Which of the crystals of space group Cm that contain sulfur has the wanted volume per atom

Let's find which of 10 crystals of space group Cm that contain sulfur reaches a volume per atom of 21.6 Å³, within 0.4 Å³. The volume per atom of each candidate comes from PBEsol in VASP 6.6.1, one at a time. What we already know for every candidate is the mean atomic mass, listed here.

```
candidate    mean atomic mass (u)
Cd5HgTe5S                   119.4
Sn4Te3SeS4                   88.7
KNaAg4S3                     65.5
Hg2TeS                      140.2
ZnCd6Te6S                   109.8
Cd2Hg6SeS7                  108.2
Mg5PbSe3S3                   55.2
Sc2AlGaS6                    37.9
Na2CdSnSe3S                  68.3
SnSeS                        76.6
```

Earlier results for crystals of space group Cm that contain sulfur show that those with a higher mean atomic mass mostly have a larger volume per atom. That gives us a way to choose the next candidate.

For the first run we take Na2CdSnSe3S and get 29.2 Å³.

Since that's too high, we look for a lower mean atomic mass. For Mg5PbSe3S3 the mean atomic mass is 55.2 u, and the result is 25.8 Å³.

Fitting a straight line through the last two results gives a mean atomic mass near 39.0 u. We pick Sc2AlGaS6, at 37.9 u, the nearest one left, and get 19.2 Å³.

We've now done three runs, and it's worth stepping back. The pattern in the results, together with the search rule, points to a mean atomic mass between 37.9 u and 55.2 u. When we check the candidates we haven't run yet, none of them has a value there. So we stop here without a match, and the closest result remains 19.2 Å³ for Sc2AlGaS6.